Goal: a c-axis product of resistivity and mean free path of 15.44 ×10⁻¹⁶ Ω m² (within 0.04 ×10⁻¹⁶ Ω m²) for TiAl3 (I4/mmm), to be reached by adjusting the strain along [001] under uniaxial stress. All runs used PBEsol in the unnamed code. Settings available for the runs: -0.8, 0, +0.8 and +1.6 %. Nothing in between could be run.

First run at +1.6 %: 15.74 ×10⁻¹⁶ Ω m².

The first run had used a setting at one end of the range, and its result was too high. Only settings on one side were left, so 0 % came next. It gave 15.15 ×10⁻¹⁶ Ω m².

The last two results, joined by a straight line, put the target near +0.79 %. The next run was at +0.8 %, the closest available, and gave 15.42 ×10⁻¹⁶ Ω m².

This result was close enough to the target of 15.44 ×10⁻¹⁶ Ω m², within the tolerance, and the search was finished.

Each run described above is listed here in the order it was done.

\begin{tabular}{lr}
\hline
strain (\%) & c-axis product of resistivity and mean free path (×10⁻¹⁶ Ω m²) \\
\hline
1.6 & 15.74 \\
0 & 15.15 \\
0.8 & 15.42 \\
\hline
\end{tabular}